Calculations with PBEsol in VASP are used to find the biaxial strain in the (001) plane at which the density of W2Si3Ge (Amm2) equals 10.924 g/cm³ within 0.020 g/cm³. The available settings are -2.25, -1.5, -0.75 and 0 %. No other setting can be run.

First, 0 %: the run gives 10.550 g/cm³.

It is known that stretching a crystal usually lowers its density. Because the current value is too low, the next run used -1.5 % and obtained 10.805 g/cm³.

The last two runs, joined by a straight line, point to about -2.20 %. At -2.25 %, the nearest available setting, the result is 10.931 g/cm³.

That result is within the tolerance, and the search stops after three runs.

The following table gathers these runs in the order in which they were made.

```json
[
  {"strain (%)": 0, "density (g/cm³)": 10.550},
  {"strain (%)": -1.5, "density (g/cm³)": 10.805},
  {"strain (%)": -2.25, "density (g/cm³)": 10.931}
]
```